The question is which of 12 crystals that contain germanium has a formation energy of −0.44 eV/atom, within 0.06 eV/atom. We calculate the formation energy with r2SCAN+rVV10 in the unnamed plane-wave code, one candidate at a time. Earlier calculations already give the volume per atom for every candidate. These values are collected here.

```
candidate    structure  volume per atom (Å³)
Ga2GeSb2Te7       P3m1                  29.3
GeBi3SbS7         P3m1                  24.7
ScInGe2S5         P3m1                  22.0
Ge2SnO6           C222                  18.1
GeSn2            I-4m2                  30.5
Ga2Ni9Ge         P-3m1                  11.0
GeSnBi4Te8        C2/m                  33.4
Al2Ge2O5         P-3m1                  10.8
Ge2Te             Cmcm                  27.8
SiGeP2            P3m1                  23.3
ZrPdSi2Ge2          C2                  16.4
PtIr3Si3Ge          Pm                  14.6
```

Among crystals that contain germanium, a larger volume per atom has mostly gone together with a higher formation energy in earlier results. That trend helps decide which candidate to try next. Our first calculation was for PtIr3Si3Ge. Its formation energy is −0.67 eV/atom. That is too low, so the next candidate should have a larger volume per atom. We chose Ge2SnO6, whose volume per atom is 18.1 Å³, and it gives −1.60 eV/atom. The result for Ge2SnO6 moved away from the target, against the rule of thumb, so the volume per atom is not all that counts. Since the value is too low, we picked GeSnBi4Te8, which has a larger volume per atom of 33.4 Å³. The result is −0.23 eV/atom. From a linear estimate through the last two points, the target corresponds to a volume per atom near 31.1 Å³. The closest candidate left is GeSn2, at 30.5 Å³, which yields 0.04 eV/atom. Here the rule of thumb fails. GeSn2 moves away from the target, so more than the volume per atom matters. Since the value is too high, we picked GeBi3SbS7, which has a smaller volume per atom of 24.7 Å³. The result is −0.40 eV/atom. This is within the tolerance, so this crystal is the one sought.